The runs below search 16 films that contain iron for one whose maximum atomic spin moment is 3.548 μB, allowing 0.030 μB either way. Each run covers one candidate and uses revPBE in SIESTA 5.4.2. The crystal structures had been relaxed with PBEsol before these calculations were made. For each candidate, the density of states near the Fermi level is already known from previous calculations. These values are listed below.

| candidate | crystal structure | film | DOS within 0.2 eV of the Fermi level (states/eV per atom) |
|---|---|---|---|
| Fe2Ni3Pt3(111) | – | 8 Å, Pt at the surface | 0.7 |
| Fe4Ni(100) | C2/m | 5.7 Å | 1.0 |
| Fe2CoPd(110) | P4/mmm | 5.7 Å | 0.7 |
| SrFe2O3(100) | Cmmm | 3.8 Å | 0.5 |
| NbFeO4(100) | Cmmm | 13.0 Å | 0.4 |
| FeCo4(110) | I4/mmm | 5.2 Å | 1.2 |
| Fe2Ni3Pd3(111) | – | 8 Å, Pd at the surface | 0.7 |
| Fe3Pt(111) | Cu3Au type | 8.5 Å | 1.1 |
| Fe2Co3Ni3(111) | – | 8 Å, Co at the surface | 0.9 |
| FeCoO2(110) | P4/mmm | 4.2 Å | 0.5 |
| FePd3(111) | Cu3Au type | 8.8 Å | 0.8 |
| FeNi3(111) | – | 8 Å, Ni at the surface | 0.8 |
| FeCoNi(100) | I4mm | 3.7 Å | 1.1 |
| Mn6Fe9Pt5(111) | – | 11 Å, Mn at the surface | 1.1 |
| Mg3Fe3Br2F10(100) | – | 10 Å, Br at the surface | 0.6 |
| Fe9Pt5Ru6(111) | – | 11 Å, Ru at the surface | 1.3 |

Within films that contain iron, previous results show an opposite trend between the two properties: as the density of states near the Fermi level increases, the maximum atomic spin moment mostly decreases. The next candidate is chosen with this in mind.

The search begins with FeCo4(110), which gives 2.942 μB. That is below the target. The next candidate therefore has a lower density of states near the Fermi level: Fe2Ni3Pt3(111), at 0.7 states/eV per atom, which gives 2.995 μB. The last result is too low, so a crystal with a lower density of states near the Fermi level is next: SrFe2O3(100), whose density of states near the Fermi level is 0.5 states/eV per atom. It gives 3.531 μB. The search stops here, since this crystal is the one that was looked for.